Finding the share of Ga replaced by Ge that gives GaAlN2 (R-3m) the wanted lattice parameter a

For GaAlN2 (R-3m), the lattice parameter a should come to 2.9428 Å, within 0.0010 Å, and the task is to find the share of Ga replaced by Ge that does this. Calculations are made with r2SCAN in VASP. For reference, the settings that can be run are 0, 6.25, 12.5 and 25 %. Values in between cannot be computed directly.

The first run, at 6.25 %, gives 2.9276 Å. That is lower than wanted. A second run at 12.5 %, to find the direction, gives 2.9329 Å. A linear estimate from the last two points puts the target near 24.2 %. I run at 25 %, the closest setting, and get 2.9425 Å. The target of 2.9428 Å is now met within the tolerance, so the search ends after three runs.